This search covers 10 crystals of space group C2/m. The target is a band gap of 2.026 eV, within 0.200 eV. LAK calculations in VASP 6.6.1 are run for one candidate at a time. The table below gives the mean nearest-neighbour distance of each candidate, taken from earlier calculations.

| candidate | mean nearest-neighbour distance (Å) |
|---|---|
| Al3Cu | 2.695 |
| ZnPb2O3 | 2.125 |
| CoNi2Pt | 2.579 |
| Zr2SiGeO8 | 1.880 |
| Li5TaS5 | 2.456 |
| HfTa4C5 | 2.242 |
| Hf2TiN3 | 2.199 |
| Li5TaO5 | 1.969 |
| Li5TaSe5 | 2.593 |
| NbAlO4 | 1.862 |

Earlier results indicate a rule for crystals of space group C2/m. Those with a larger mean nearest-neighbour distance mostly show a smaller band gap. The search relies on this rule.

1. The search begins with Li5TaSe5, which gives a band gap of 0.915 eV.
2. The value is below the target. The next candidate needs a smaller mean nearest-neighbour distance. Li5TaS5 has 2.456 Å and gives 1.331 eV.
3. From a linear estimate through the last two points, the target lies at a mean nearest-neighbour distance of about 2.227 Å. HfTa4C5, at 2.242 Å, comes closest and returns 0.000 eV.
4. For HfTa4C5, the result went the wrong way. The mean nearest-neighbour distance alone does not determine the outcome. Being below the target, this points to a smaller mean nearest-neighbour distance, so we try Zr2SiGeO8 at 1.880 Å. It yields 1.980 eV.

This crystal meets the requirement. The search ends after four runs.